To find which of 11 crystals of three elements has a volume per atom of 15.3 Å³ within 0.7 Å³, candidates are calculated singly with MACE-MPA-0 in MACE.

The mean atomic mass is already known for each candidate:

| candidate | structure | mean atomic mass (u) |
|---|---|---|
| LaScO3 | R-3c | 46 |
| NiIrSi2 | Pmm2 | 77 |
| AlCuAg | P3m1 | 66 |
| In3Ni3Sb2 | Pmm2 | 96 |
| GdRh3B | Pm-3m | 95 |
| BaPSe3 | P2_1/c | 81 |
| HfVO4 | I-4m2 | 49 |
| TaCrO4 | I-4m2 | 49 |
| SrPd4Pt | Cmmm | 118 |
| In2CdSe4 | Aem2 | 94 |
| Ba3SeO2 | I4/mmm | 87 |

The choice among crystals of three elements is guided by earlier results. Within crystals of three elements, a higher mean atomic mass mostly comes with a larger volume per atom.

A first calculation for TaCrO4 yields 12.5 Å³.

This is too low, so a crystal with a higher mean atomic mass is next: AlCuAg, at 66 u. It gives 15.2 Å³.

This is the crystal sought. The search took two runs.